The question here is at which strain along [001] under uniaxial stress the volume per atom of ZrCoBi (half-Heusler) reaches 19.236 Å³, within 0.008 Å³, and calculations with PBEsol in VASP 6.6.1 are used to answer it. At our disposal are runs at the settings -1.5, -1, -0.5 and 0 % and at no others, and it is within this set that the answer has to be found.

Starting at 0 %, one obtains 19.290 Å³. It is known that stretching a crystal usually gives it more volume. With the current value too high, this fixes the side on which the search must continue, and the run with −0.5 % returned 19.234 Å³.

This lies within the tolerance, and the search ends here. If one interpolates between the runs, the value of exactly 19.236 Å³ corresponds to about −0.482 %.